Using PBE+D3(BJ) in VASP, the electron affinity is calculated for one candidate after another, in order to find which of 11 films that contain selenium reaches 3.879 eV within 0.040 eV. The structures entering these calculations were taken from an earlier relaxation with PBE. The values of band gap from earlier calculations are collected in the following table.

```
candidate        crystal structure                     film  band gap (eV)
MgCdSe2(11-20)                P3m1                    8.6 Å           2.06
Si4SeO7(110)                     –  12 Å, Se at the surface           2.67
ZnIn2Se4(101)                I-42m                   15.7 Å           0.89
AlAgSeS(010)                    Cc                    4.2 Å           2.72
NaBiSeS(100)                Pmn2_1                    8.4 Å           0.62
ZnHgTeSe(11-20)                R3m                    8.8 Å           1.05
ZnHgSeS(11-20)                P3m1                    6.2 Å           1.60
Zn5Se3S2(100)                I-4m2                    8.0 Å           1.97
NaGaSe2(101)                I4/mcm                    7.4 Å           1.93
ZnHgSe2(11-20)                 R3m                    8.5 Å           1.03
CdSe(110)              zinc blende                    8.8 Å           1.35
```

Among films that contain selenium, the electron affinity has in earlier results mostly fallen as the band gap rises, and the search is guided accordingly.

Starting with ZnHgSe2(11-20), the calculated electron affinity is 4.559 eV.

As the value exceeds the target, the next candidate should have a larger band gap. This is MgCdSe2(11-20), at 2.06 eV, which gives 4.008 eV.

The value is too high. Taking Si4SeO7(110) next, whose band gap is 2.67 eV and thus larger, gives 3.888 eV.

The result matches the target of 3.879 eV within the tolerance, so this crystal is the one looked for, found after three runs.